The goal is a mean nearest-neighbour distance of 2.095 Å, within 0.030 Å, and the candidates are 14 crystals that contain phosphorus. Calculations with PBE+D3(BJ) in VASP are done for one candidate at a time.

For each candidate, the mean atomic mass is already known and is given in the following table.

```
candidate	mean atomic mass (u)
NbAlP2Cl2 (P2/m)	42.12
Pd3P2S8 (P-3m1)	49.05
Al2AsPSe4S4 (P2)	50.33
AlBP2 (P-6m2)	24.93
Mg3AsP (Cmme)	35.76
AsPTe3 (C2/m)	97.74
GaB3P2N2 (Pmm2)	24.01
SnPF (P3m1)	56.23
SiPCl (Ima2)	31.50
TaFeP2Br2 (P-6m2)	76.43
AlAuPI (R3m)	95.46
Bi2PSe3 (P3m1)	114.31
AlBP2 (Amm2)	24.93
Ga2InAs2P (P3m1)	72.51
```

Among crystals that contain phosphorus, a higher mean atomic mass has mostly gone together with a larger mean nearest-neighbour distance in earlier results, and the search uses this to choose the next candidate. Starting with NbAlP2Cl2, the calculated mean nearest-neighbour distance is 2.470 Å. Since the value is too high, the next choice is GaB3P2N2, with a lower mean atomic mass of 24.01 u. The result is 1.615 Å. A linear estimate puts the target at a mean atomic mass of about 34.18 u. Of the remaining crystals, Mg3AsP comes closest with 35.76 u, and its calculation gives 2.585 Å. A straight line through the last two results puts the target at a mean atomic mass of about 29.82 u. Of the candidates left, SiPCl comes nearest, at 31.50 u, and it gives 2.200 Å. This is too high, so the next candidate has a lower mean atomic mass: AlBP2 (P-6m2), whose mean atomic mass is 24.93 u. It gives 2.096 Å. With 2.096 Å, AlBP2 (P-6m2) meets the target of 2.095 Å. This took five runs.